The aim of this search is the biaxial strain in the (010) plane that brings the strain normal to the plane of TiO2 (Pbcn) to -1.2 % within 0.3 %. All runs use PET-MAD-S 1.6 in UPET 0.3.1. My runs are restricted to -3, -1.5, +1.5 and +3 %.

My first calculation was at -1.5 %. The result is 1.6 %. The value so far was too high. Since a crystal that is stretched in a plane usually gets thinner across it, I moved to +3 %, on the side this points to, and obtained -2.7 %.

Fitting a line to the last two runs puts the target at about +1.4 %, so I went to +1.5 % as the nearest setting. It gives -1.4 %. This result lies within the tolerance, and I ended the search at this point.